## Finding the pressure that gives KH (rock salt) a chosen volume per atom

For KH (rock salt), the volume per atom depends on the pressure. We look for the setting that gives 18.9 Å³, within 0.2 Å³, using LDA in VASP. Only a fixed set of settings can be run: 0, 1.5, 3 and 6 GPa.

The search begins at 0 GPa, and this run gives 20.5 Å³. Here the result is too high. Since pressure lowers the volume per atom, we can tell where to look rather than guess. The next run uses 1.5 GPa, and it yields 19.0 Å³. That value is near enough to the target, so we stop after two runs.